Using SevenNet 0.13.0 and SevenNet-l3i5, the longitudinal speed of sound of 14 crystals that contain cobalt is calculated candidate by candidate until one reaches 6.703 km/s within 0.070 km/s. Already available for each candidate is its mean atomic mass, as listed here.

| candidate | mean atomic mass (u) |
|---|---|
| CoNiCuIr (P3m1) | 93.3 |
| HfCoSi2 (Pmma) | 73.4 |
| CoNiPt2Ge4 (Pm) | 99.8 |
| MnFe2Co5Pd4 (Pmm2) | 73.9 |
| CoNi2IrSi8 (P2/m) | 49.4 |
| HfCo2SiGe (Cmcm) | 79.4 |
| CoCu (Cm) | 61.2 |
| NbCo2Rh (P4/mmm) | 78.4 |
| Co2Ni3Si10 (Immm) | 38.3 |
| CoNiRu2Si8 (R3m) | 45.4 |
| CoNi4 (I4/m) | 58.7 |
| TiIn2Co5N2 (I4/mmm) | 60.0 |
| MnCo4Ni3 (P-4m2) | 58.3 |
| Co2NiPt12 (I4/m) | 167.8 |

Earlier results for crystals that contain cobalt show that those with a higher mean atomic mass mostly have a lower longitudinal speed of sound. This guides the choice of the next candidate. A first calculation on CoNiPt2Ge4 returns 4.171 km/s. Too low, then. Next is Co2Ni3Si10, whose mean atomic mass of 38.3 u is lower, and it yields 6.665 km/s. Since this crystal meets the target, the search is complete after two runs.